## Finding the strain along [100] under uniaxial stress that gives W2MoSi6 (C222) a chosen mean nearest-neighbour distance

Let us ask at what strain along [100] under uniaxial stress the mean nearest-neighbour distance of W2MoSi6 (C222) equals 2.5564 Å, allowing a tolerance of 0.0007 Å. The answer comes from calculations with PBE, made in CP2K 2026.2. We are restricted to the settings 0, +1.5, +3 and +4.5 %, since these are the only ones for which calculations can be run.

Starting at 0 %, we find 2.5703 Å. A value that is too high at the very edge of the range leaves only one side to search. Of the settings on that side, +1.5 % comes next. It gives 2.5690 Å.

We moved the right way, though not far enough, and so continue to +3 %, which yields 2.5624 Å. A linear estimate from the last two runs places the target near +4.4 %. We take the nearest available setting, +4.5 %, and obtain 2.5563 Å. This lies within the tolerance of the target, so the search ends after four runs.